# Screening of crystals that contain lithium for a target formation energy

Which of 8 crystals that contain lithium has a formation energy of -2.27 eV/atom, within 0.05 eV/atom, is examined here with PBE in VASP, the formation energy being calculated for one candidate at a time. For each candidate, the volume per atom obtained in earlier calculations is given in the table below.

\begin{tabular}{lrr}
\hline
candidate & structure & volume per atom (Å³) \\
\hline
Li6CoCl8 & Fm-3m & 18.12 \\
LiNi2AgO4 & P2/m & 9.99 \\
NaLiB2O4 & I-4 & 8.13 \\
LiIn2Ir & Heusler & 17.46 \\
LiNd2AgBi4 & P-4m2 & 27.99 \\
KLi7O4 & P-43m & 10.25 \\
Li4CuAgAs2 & R3m & 14.68 \\
LiSbTe2 & R-3m & 28.74 \\
\hline
\end{tabular}

In earlier results for crystals that contain lithium, crystals with a larger volume per atom were mostly found to have a higher formation energy, and this was taken into account in choosing the next candidate. Calculation of LiIn2Ir as the first candidate yields -0.32 eV/atom. The result lies above the target. Accordingly, NaLiB2O4, whose volume per atom of 8.13 Å³ is smaller, is calculated next and gives -2.26 eV/atom. The target of -2.27 eV/atom is reached within the tolerance, and the search was completed after two runs with this crystal.